For ZrMoN2 (P-6m2), which biaxial strain in the (0001) plane gives a volume per atom of 11.155 Å³? Within 0.020 Å³ is close enough. Calculations with PBEsol in VASP 6.6.1 will tell. We can only run the calculations at -1.5, -0.75, 0, +0.75 and +1.5 %.

The first run is at 0 %. It gives 10.906 Å³. The result so far is too low. Physics gives a guide here: stretching a crystal usually gives it more volume. Following it, we choose +0.75 % and obtain 11.025 Å³.

Fit a straight line to the last two points. It meets the target at about +1.57 %. So the next run is at +1.5 %, the nearest setting, and gives 11.143 Å³. This is within the tolerance, so the search ends.

All of these runs are collected in the following table. They appear in the order they were carried out.

```
strain (%)  volume per atom (Å³)
0                         10.906
0.75                      11.025
1.5                       11.143
```